For ZrMnO3 (R-3), find the strain along [1-100] under uniaxial stress at which the volume per atom comes to 11.986 Å³ within 0.005 Å³. Each run is a calculation with PBEsol in VASP. The setting must be one of -1.6, -0.8, 0, +0.8 and +1.6 %, as no other runs are possible.

Starting at -1.6 %, the result is 11.916 Å³. So far the result is too low, and stretching a crystal usually gives it more volume. This points to 0 % as the next setting. It gives 11.962 Å³. By a linear estimate from the last two runs, the target lies near +0.83 %. The closest setting available, +0.8 %, gives 11.985 Å³. This is within the tolerance, so the search ends here.